For Mg7ZnO8 (P2/m), the electronic permittivity is to reach 3.343, within 0.008. The biaxial strain in the (010) plane needed for this is found with PBE calculations in VASP 6.6.1. Runs are available only at -3, -1.5, 0, +1.5 and +3 %.

The search starts at 0 %. This gives 3.380. The result is too high, but one run cannot show which way to move. A second run at +1.5 % gives 3.420.

By a linear estimate from the last two runs, the target lies at about −1.4 %. The next run is at −1.5 %, the closest setting. It gives 3.345. With this, the target is reached. Three runs were needed in total.